### Screening crystals of space group Cm by minimum direct gap

This page tracks a search among 10 crystals of space group Cm. The goal is a minimum direct gap of 1.28 eV, give or take 0.07 eV. Candidates are calculated one by one with evGW0@r2SCAN in VASP. Structure relaxation was done separately, with r2SCAN.

We list the mean atomic mass of each candidate, which is already known.

```
candidate,mean atomic mass (u)
AlInBP3,40.92
B3SbAsP,43.35
Ga3SbAsP,72.80
AlIn2AsP2,65.58
K2TaNbO6,44.80
ZnAu2SnSe3S,105.88
ZnAg2SnSe3S,83.60
GaAgHg2Se3S,105.97
Ga2AsP,61.34
B2AsP,31.88
```

Among crystals of space group Cm, a higher mean atomic mass mostly goes with a smaller minimum direct gap. This comes from earlier results. It helps us pick the next candidate.

Candidate 1 is AlIn2AsP2. It gives 1.81 eV.

Above target. The next choice is ZnAg2SnSe3S, with a higher mean atomic mass of 83.60 u. Its result is 0.73 eV.

A linear estimate from the last two points suggests a mean atomic mass near 74.42 u. The closest remaining crystal is Ga3SbAsP, at 72.80 u. The result is 1.44 eV.

Result: no match found. The search rule and the data so far put the mean atomic mass of the wanted crystal between 72.80 u and 83.60 u. Every remaining candidate falls outside that range. Closest result: Ga3SbAsP, 1.44 eV.